Calculations with PET-MAD-S 1.6 in UPET are used to find the biaxial strain in its plane at which the mean nearest-neighbour distance of Hf4Te5Se3 (single layer) is 2.7510 Å, within 0.0008 Å. Within the present scheme, calculations are possible exclusively at -0.75, 0, +0.75 and +1.5 %.

Starting at 0 %, the calculation returns 2.7558 Å. The current value is too high. It is known that stretching a crystal usually moves its atoms apart. The search therefore moves to -0.75 %, which yields 2.7505 Å. This value meets the target of 2.7510 Å within the tolerance, and no further run is needed. If the runs are interpolated, exactly 2.7510 Å is reached at roughly -0.679 %.